For MgZn4CdO6 (P2/m), we search for the biaxial strain in the (001) plane that gives a mean nearest-neighbour distance of 2.176 Å within 0.001 Å. The runs use PBE in SIESTA. Calculations are available only at -1.6, -0.8, 0, +0.8 and +1.6 %.

A first run at −0.8 % yields 2.157 Å. So far the value is too low. The next setting is +0.8 %, chosen because stretching a crystal usually moves its atoms apart. It gives 2.168 Å. A straight line through the last two runs reaches the target at about +1.96 %. The nearest available setting is +1.6 %. It gives 2.176 Å. The target is reached within the tolerance. In total, three runs were made.